**Which of the crystals of four elements comes closest to the wanted transverse speed of sound**

The goal is a crystal with a transverse speed of sound of 3.15 km/s, within 0.07 km/s, from among 15 crystals of four elements. Each candidate is computed separately using PET-OMAD-S in UPET 0.3.1. The mean nearest-neighbour distance of each candidate is known from earlier calculations and is listed below.

```
candidate	mean nearest-neighbour distance (Å)
HfTaWC3 (I4mm)	2.19
In8SbAs4P3 (R3m)	2.60
Ga2BAs2P (Imm2)	2.18
CsRbCd8As6 (P2/m)	2.78
Zn4Si3GeN8 (P-4)	1.83
ZnHg3Te2S2 (Cm)	2.52
Cu5AuSn4Bi2 (Cm)	2.63
Cd3HgTe3S (Pm)	2.67
In2Cu3RhO6 (C2/m)	1.90
TiCu2HgTe4 (I-42m)	2.60
BaAgTeF (P4/nmm)	2.76
Cd2HgSeS2 (P3m1)	2.55
Ge4Sn2Pb3C (Imm2)	2.58
HfNb3Si2C6 (P3m1)	1.99
BaHfInSi2 (Cmmm)	2.75
```

In earlier results for crystals of four elements, the mean nearest-neighbour distance and the transverse speed of sound mostly move in opposite directions: a larger mean nearest-neighbour distance comes with a lower transverse speed of sound. The search uses this.

1. The first candidate is Ge4Sn2Pb3C. Its transverse speed of sound comes out as 1.74 km/s.
2. To raise the value, a candidate with a smaller mean nearest-neighbour distance is taken: Ga2BAs2P, at 2.18 Å. The result is 3.29 km/s.
3. By a linear estimate from the last two results, the target corresponds to a mean nearest-neighbour distance near 2.22 Å. HfTaWC3, with 2.19 Å, is the closest remaining candidate and gives 3.10 km/s.

This crystal fulfils the condition. The search ends after three runs.